## Searching crystals that contain antimony for a chosen minimum direct gap

Among 12 crystals that contain antimony, one with a minimum direct gap of 0.29 eV, within 0.06 eV, is wanted. The calculations are done with r2SCAN in VASP 6.6.1, candidate by candidate. For the structure relaxation, PBEsol was used, which is not the method behind the values shown here. Before the search begins, the mean atomic mass is known for every candidate. The table lists these values.

\begin{tabular}{lr}
\hline
candidate & mean atomic mass (u) \\
\hline
AgSbF4 (Cmmm) & 50.94 \\
Ga4InSb2As3 (Cm) & 86.20 \\
YSbSe3 (Cc) & 89.52 \\
Ga3SbP2 (Imm2) & 65.48 \\
AlPb2SbO6 (P4/mmm) & 65.91 \\
LaSb5O12 (R-3m) & 52.21 \\
Al5GaSb6 (Cm) & 77.93 \\
Tl2BiSbS4 (C2/m) & 108.47 \\
Al4Sb3P (P-43m) & 63.02 \\
Al5SbAs2P2 (Imm2) & 46.85 \\
AlB2SbP2 (P3m1) & 38.72 \\
KMgSb (P4/nmm) & 61.72 \\
\hline
\end{tabular}

Among crystals that contain antimony, earlier results suggest that the minimum direct gap is mostly smaller when the mean atomic mass is higher. The search makes use of this trend.

We begin with Ga3SbP2. Its minimum direct gap comes out as 1.12 eV. That is too high. Moving to a higher mean atomic mass, we take Ga4InSb2As3, whose mean atomic mass is 86.20 u. Its result is 0.30 eV. The search ends here, as this crystal matches what we were looking for.